# Crystals that contain sodium with a prescribed formation energy

Which of the 9 crystals that contain sodium has a formation energy of -0.374 eV/atom, within 0.090 eV/atom, is found by calculating candidates in turn with r2SCAN+D3(BJ)-ATM in the unnamed plane-wave code. The table gives the mean nearest-neighbour distance of the candidates, taken from earlier calculations.

| candidate | structure | mean nearest-neighbour distance (Å) |
|---|---|---|
| KNaNb2O6 | R3m | 2.040 |
| NaLi3H4 | Pm-3m | 2.116 |
| NaMgGaO3 | C2/c | 1.924 |
| Na3LiH4 | Pm-3m | 2.303 |
| NaMoSO | R3m | 2.273 |
| KNaY4Cu2S8 | Amm2 | 2.560 |
| NaMgBO3 | C2/c | 1.675 |
| K2NaAlF6 | Fm-3m | 2.059 |
| Na2LiCuSe2 | P-6m2 | 2.626 |

For crystals that contain sodium, earlier results indicate that the formation energy is mostly higher where the mean nearest-neighbour distance is larger. The choice of candidates follows this trend.

The search begins with NaMgGaO3, which gives -2.122 eV/atom. The last result is too low, so the next candidate has a larger mean nearest-neighbour distance: Na3LiH4, with 2.303 Å. It gives -0.320 eV/atom. This is the crystal that was looked for. The search took two runs.